We seek the thickness of a hydrogen-capped film with (10-10) faces at which SiC (wurtzite) has an electron affinity of 1.895 eV, to within 0.020 eV. The answer comes from HSE06@PBE calculations run in GPAW. All calculations start from structures that had been relaxed with PBE. No settings other than 8, 10.7, 13.4 and 16.1 Å can be run.

The first setting tried is 10.7 Å. It gives 1.783 eV. The result lies below the target. A single run gives no direction, so the next run is at 13.4 Å. This yields 1.901 eV. This result is within the tolerance. No further run is needed.